The task here is to find the pressure at which the lattice parameter c of HfTi6C7 (R-3m) comes to 51.62 Å, within 0.04 Å. We answer it by calculation with GFN1-xTB in tblite 0.8.0. For this question the available settings are 0, 4, 8 and 12 GPa, and the answer must be drawn from among them.

At 4 GPa, the starting point, the result is 51.87 Å. The value so far is too high. Since pressure usually shortens the lattice parameters, the next setting lies on the side that corrects this, and it is 8 GPa. It gives 51.61 Å. That is within the tolerance, and the search stops here.